# Finding the biaxial strain in the (100) plane that gives SiSnC2 (P-4m2) the wanted electronic permittivity

The question here is at which biaxial strain in the (100) plane the electronic permittivity of SiSnC2 (P-4m2) reaches 8.428, within 0.009. I answer it with calculations using PBEsol in VASP. For reference, the settings that can be run are -1, -0.5, 0, +0.5 and +1 %. Values in between cannot be computed directly.

I start at +1 %, which gives 8.605. The starting point was the extreme setting, and the value it produced was too high. Because no setting lies further out, the remaining candidates are all on one side. Running 0 % gives 8.505. The straight line through the two latest points crosses the target at roughly -0.77 %. At -1 %, the nearest setting, the value is 8.433. With this result inside the tolerance, the search is complete after three runs.